### Which of the crystals of space group P3m1 that contain copper has the wanted maximum atomic spin moment

Among 11 crystals of space group P3m1 that contain copper, I look for one with a maximum atomic spin moment of 1.648 μB, within 0.050 μB, calculating one candidate at a time with PBE in FLEUR. Here is the density of states near the Fermi level for each candidate, as known from earlier calculations.

| candidate | DOS within 0.2 eV of the Fermi level (states/eV per atom) |
|---|---|
| NiCu2Ir | 1.1 |
| CoCuAgIr | 0.9 |
| CoNiCu2 | 0.9 |
| NiCu2Pt | 1.0 |
| NiCuRh | 1.2 |
| CuAgPtIr | 1.2 |
| CoNiCu | 1.1 |
| Co3Cu2 | 0.8 |
| Fe2NiCu | 0.8 |
| NiCuIr | 1.2 |
| CoCu5Ag2 | 0.5 |

The choice follows a trend from earlier results for crystals of space group P3m1 that contain copper: a higher density of states near the Fermi level mostly comes with a smaller maximum atomic spin moment. CoCu5Ag2 goes first, at 1.781 μB. The value is too high. Next is Co3Cu2, with a higher density of states near the Fermi level of 0.8 states/eV per atom, and it gives 1.679 μB. It falls within the tolerance, so this crystal is the one, found after two runs.